**Screening crystals that contain bromine by shear modulus**

We look for a shear modulus of 4.33 GPa, within 0.80 GPa, among 8 crystals that contain bromine. One crystal is calculated at a time. The method is r2SCAN+D3(BJ), and the program is GPAW. The table below lists the volume per atom of each candidate. These values come from earlier calculations.

| candidate | volume per atom (Å³) |
|---|---|
| SnBr4 (P-43m) | 36.303 |
| PBr3 (P6_3) | 33.445 |
| AuBr (P4_2/ncm) | 27.694 |
| HgBr (I4/mmm) | 30.366 |
| CsPbBr3 (cubic perovskite) | 40.959 |
| Li6IBrCl4 (Cmmm) | 18.912 |
| Li3BrCl2 (I4/mmm) | 17.619 |
| Ca2H2BrCl (P4mm) | 17.662 |

For crystals that contain bromine, earlier data link volume per atom and shear modulus in opposite directions. A larger volume per atom mostly comes with a lower shear modulus. The search follows this link. First, Li3BrCl2 is calculated. It gives 24.37 GPa. The last result is too high. A larger volume per atom should help, so SnBr4 (36.303 Å³) is calculated. It gives 4.11 GPa. This matches the target of 4.33 GPa within the tolerance. The search ends with this crystal.